Goal: find the strain along [001] under uniaxial stress at which Ga2Au (antifluorite) has a uniaxial stress of -0.92 GPa, within 0.07 GPa. We use PBEsol calculations in GPAW. The data set covers -2.4, -1.2, +1.2 and +2.4 % and no other settings.

At +2.4 %, the first run gives 0.51 GPa. Because more stretching needs more tensile stress, a value that is too high calls for a move to -1.2 %. The run with -1.2 % gives -0.36 GPa. The last two runs give a linear estimate of about -3.5 %. The next run is at -2.4 %, the nearest available setting. It gives -0.90 GPa. The target is met within the tolerance. The search ends after three runs.